**A target minimum direct gap among crystals of space group P-4m2**

We're looking among 11 crystals of space group P-4m2 for one with a minimum direct gap of 3.7 eV, give or take 0.1 eV. Each candidate is calculated with mBJ in VASP, one after the other. We took the structures as relaxed with PBE and then ran the calculations on them.

The table gives the mean atomic mass for each candidate, which we have already.

```
candidate,mean atomic mass (u)
GaAlAs2,61.64
HfGeO4,52.52
HfTiS4,59.10
GaInAs2,83.60
GaInSb2,107.02
GaAlSb2,85.06
AlInAs2,72.91
GaInP2,61.62
GaAlN2,31.18
Zn2TeS,72.60
HfSn3O8,55.22
```

We can lean on what is known for crystals of space group P-4m2. There, those with a higher mean atomic mass have mostly shown a smaller minimum direct gap, and this guides the choice.

1. For the first run we take GaAlSb2 and get 1.0 eV.
2. Too low. We go to a lower mean atomic mass and take GaAlN2, whose mean atomic mass is 31.18 u. That gives 3.7 eV.

That is within the tolerance, so this crystal is the one we were looking for, found after two runs.